At which strain along [100] under uniaxial stress does the volume per atom of ZrGeO4 (Cmmm) reach 11.099 Å³, within 0.007 Å³? Calculations with rigid-ion Morse in LAMMPS answer this. Only the settings 0, +1, +2 and +3 % are available for the runs, so the answer has to be one of these.

Starting at 0 %, we obtain 11.059 Å³.

It is known that stretching a crystal usually gives it more volume. Since the value so far is too low, this points the search toward +2 %, and that setting gives 11.145 Å³.

A straight line through the last two runs reaches the target at about +0.9 %. The nearest available setting is +1 %, which gives 11.101 Å³.

That result is close enough to 11.099 Å³, and the search stops after three runs.